This page records a search for the strain along [1-100] under uniaxial stress that gives WMo3SeS7 (P3m1) a density of 6.083 g/cm³, within 0.009 g/cm³. All runs were made with PET-MAD-S 1.6+D3(BJ) in UPET. No settings other than -4.5, -3, -1.5 and 0 % are accessible for the runs.

At 0 %, a value of 5.915 g/cm³ is found in the first run. It is known that stretching a crystal usually lowers its density. With the current value too low, the search was therefore moved to -3 %, which gave 6.026 g/cm³. A straight line through the last two runs reaches the target at about -4.5 %. The nearest available setting, -4.5 %, gives 6.087 g/cm³. Since the tolerance is satisfied, the search stops at this point, after three runs.